## Worked problem: a target formation energy among crystals that contain aluminium

Sought is a crystal among 14 crystals that contain aluminium whose formation energy lies within 0.10 eV/atom of -0.67 eV/atom. Calculations use r2SCAN in VASP, one candidate after another. For all candidates, the mean atomic mass is given below:

| candidate | structure | mean atomic mass (u) |
|---|---|---|
| Al2Ga2Sb3As | Pm | 79.20 |
| Al3Ga2Sb4As | Cm | 78.24 |
| TaAl2SbO8 | P2 | 40.39 |
| Ta2AlCN2 | Pm | 71.48 |
| Al2InBN4 | P3m1 | 29.45 |
| Mg2Sc3AlO8 | R-3m | 24.18 |
| Al2Ga2AsP3 | Cm | 45.16 |
| ZrAlInC | P-6m2 | 61.26 |
| AlIn7N8 | Pm | 58.92 |
| AlSbO3 | cubic perovskite | 39.35 |
| Al2Ga2Sb3P | Cmm2 | 73.71 |
| Al6CuRh | P-6m2 | 41.04 |
| AlTlAsP | P3m1 | 84.31 |
| Al5GaP2N4 | P3m1 | 26.88 |

To choose the next candidate, use the trend seen earlier for crystals that contain aluminium: those with a higher mean atomic mass mostly have a higher formation energy.

The first candidate is ZrAlInC, with a formation energy of -0.35 eV/atom.

That is too high, so a crystal with a lower mean atomic mass comes next: Al2Ga2AsP3, with a mean atomic mass of 45.16 u. It gives -0.61 eV/atom.

This is the crystal that was looked for, so the search ends here.